Among 11 crystals that contain selenium, we look for one whose density equals 7.9 g/cm³ within 0.1 g/cm³. MACE 0.3.16 calculates the density at the MACE-MPA-0 level for one candidate at a time.

The table below lists the known mean atomic mass of each candidate.

```
candidate	structure	mean atomic mass (u)
ZrTiSe4	P2_1/m	76
Cs2Pt3Se4	Fmmm	130
Zr2HfTiSe8	P-4m2	87
GaInCu2Se4	Ama2	78
MgMnSeS	R3m	48
AlInSe3	R3c	76
MgCdSe2	I-42d	74
Pb5Te4Se	R-3m	163
GaCuSeO	P3m1	57
Zn2SeS	Cm	60
ZrHfSe2O2	Pmm2	77
```

Earlier results for crystals that contain selenium show that a higher mean atomic mass mostly goes with a higher density. This guides the choice of the next candidate.

The first calculation, for MgMnSeS, returns a density of 4.1 g/cm³.

That is too low, so the next candidate has a higher mean atomic mass: Pb5Te4Se, at 163 u. It gives 7.9 g/cm³.

This crystal meets the target of 7.9 g/cm³, so the search ends after two runs.